**Pressure needed for a chosen mean nearest-neighbour distance in BaMnSb2 (I4/mmm)**

Which pressure brings the mean nearest-neighbour distance of BaMnSb2 (I4/mmm) to 2.951 Å? We accept results within 0.003 Å. Each run is done with SIESTA at the WC level. Only the settings 0, 1, 2, 3 and 4 GPa are available for runs.

Run 1 is at 0 GPa and gives 3.015 Å.

So far the result is too high. From physics, pressure usually brings the atoms closer together. The next setting is chosen on the side this points to. 1 GPa gives 2.997 Å.

A straight line through the last two runs reaches the target at about 3.6 GPa. The nearest available setting is 4 GPa, which gives 2.952 Å.

That is within the tolerance of the target. The search ends here.